The biaxial strain in the (0001) plane giving a density of 5.931 g/cm³ ± 0.007 g/cm³ for Ge2Sn2Se3S (R-3m) is sought. Runs are made with LDA in VASP 6.6.1. The available settings are limited to 0, +0.8, +1.6 and +2.4 %.

The search begins at 0 %, which gives 5.982 g/cm³. Result so far: too high. It is known that stretching a crystal usually lowers its density. Accordingly, +0.8 % was run next and gave 5.933 g/cm³. The value is within the tolerance, and the search was stopped here, after two runs.